## Finding the strain along [0001] under uniaxial stress at which LiVO2 (R-3m) reaches a target volume per atom

Here the task is to find which strain along [0001] under uniaxial stress gives LiVO2 (R-3m) a volume per atom of 8.099 Å³, within 0.007 Å³, and PBEsol calculations in Quantum ESPRESSO 7.5 do the work. Now, runs can be done at -3, -2, -1 and 0 %, but not at any other setting.

First we try 0 %. That gives 8.195 Å³. The value so far is too high, and since stretching a crystal usually gives it more volume, the next setting to try is −1 %, which gives 8.146 Å³.

Following a straight line through the last two results lands us near −2.0 %. Running at the closest setting, −2 %, we get 8.096 Å³. That is close enough, and with three runs made the search is finished.